### Search for the share of N replaced by As that yields a specified maximum zone-centre vibration frequency in GaN (wurtzite)

The aim is to identify the share of N replaced by As for which the maximum zone-centre vibration frequency of GaN (wurtzite) equals 538.22 cm⁻¹ to within 20.00 cm⁻¹. This is addressed by calculations with the unnamed plane-wave code at the PBEsol level. Runs can be carried out at 0, 33.3, 50, 83.3 and 100 % and at no other settings.

The initial run is performed at 50 % and gives 586.76 cm⁻¹. As the value is too high and one run gives no indication of the direction to take, the calculation is repeated at 33.3 %, yielding 597.44 cm⁻¹. The direction of the last step proved wrong. A calculation at 100 %, on the other side, gives 263.87 cm⁻¹. A setting between 50 % and 100 % is required, since the target lies between their results. At 83.3 %, 533.49 cm⁻¹ is obtained. This result meets the target within the tolerance. The search was accordingly concluded, four runs having been made in all.